Here is our question. At which biaxial strain in the (10-10) plane does the density of AuPd (R-3m) reach 14.93 g/cm³, within 0.03 g/cm³? We answer it with PBE calculations in CP2K. Keep in mind that only a few settings are available. They are 0, +1.2, +2.4 and +3.6 %.

The first run is at +3.6 %. It gives 14.68 g/cm³. The current value is too low. Here the physics helps, since stretching a crystal usually lowers its density. The next setting is therefore +2.4 %. It gives 14.84 g/cm³.

A linear estimate from the last two runs points to about +1.7 %. We cannot use that exact value. The closest setting is +1.2 %, and it gives 15.00 g/cm³. No setting hits the target this time. The neighbours +1.2 % and +2.4 % give results on either side of 14.93 g/cm³. Neither is within the tolerance. The nearer one is +1.2 %, at 15.00 g/cm³. If we join the two results with a straight line, it reaches the target at about +1.7 %.